To find the biaxial strain in the (10-10) plane that gives AlGaO3 (R-3) a volume per atom of 9.142 Å³ (within 0.030 Å³), I ran a series of MACE-MPA-0 calculations in MACE. The set of settings is fixed at -2.4, -1.2, 0, +1.2 and +2.4 %, and runs outside that set are not possible.

I started at 0 %, which gives 9.340 Å³. So far the result is too high, and because stretching a crystal usually gives it more volume, the search moves to -2.4 %. That run gives 9.061 Å³. Drawing a straight line through the last two points puts the target near -1.7 %. I used -1.2 %, the closest available setting, and got 9.198 Å³. The search ends without a match. Settings -2.4 % and -1.2 % are neighbours, and their results bracket 9.142 Å³, yet both fall outside the tolerance. Of the two, -1.2 % comes closest at 9.198 Å³. Interpolating linearly between them puts the target at roughly -1.7 %.